This search seeks the strain along [100] under uniaxial stress for which Hf2NbVO8 (Cmm2) has a density of 7.279 g/cm³, with a tolerance of 0.007 g/cm³. Each run is a PET-OMat-S calculation performed in UPET. Within this study, a crystal can be evaluated at -3, -2, -1 and 0 % only.

Starting at −2 %, one obtains 7.230 g/cm³.

The result up to this point is too low. Given that stretching a crystal usually lowers its density, the setting −3 % is examined next. It gives 7.275 g/cm³.

The result lies within the tolerance, so the search is concluded.